The task is to find the strain along [1-100] under uniaxial stress at which AlCu (WC type) has a volume per atom of 13.295 Å³, to within 0.010 Å³. Calculations with AM05, performed in VASP, provide the answer. Each run must use one of the following settings: -2, -1, 0, +1 and +2 %.

At 0 %, the calculation yields 13.229 Å³.

It is known that stretching a crystal usually gives it more volume. With the present value too low, the search therefore continues with +1 %, and the result is 13.273 Å³.

Since the previous step did not go far enough, the search continues at +2 %, with the result 13.334 Å³.

The results for the neighbouring settings +1 % and +2 % enclose the target of 13.295 Å³, but both miss the tolerance. Of the two, +1 % is closer, at 13.273 Å³. A linear fit between them suggests that the target would be met at about +1.4 %.